The thickness of a film with (110) faces is sought at which the ionisation energy of GaP (zinc blende) comes to 5.38 eV, within 0.01 eV. The ionisation energy is calculated with PBE+SOC in GPAW. The crystal structures were relaxed beforehand with PBEsol. Runs can be made only at 3.8, 5.8, 7.7 and 9.6 Å.

First run, at 5.8 Å: 5.40 eV.

The result exceeds the target. To find the direction, a second run is made at 3.8 Å, giving 5.59 eV.

Wrong direction. Next run on the other side, at 7.7 Å: 5.38 eV.

The target is 5.38 eV, and this result is within the tolerance. Total: three runs.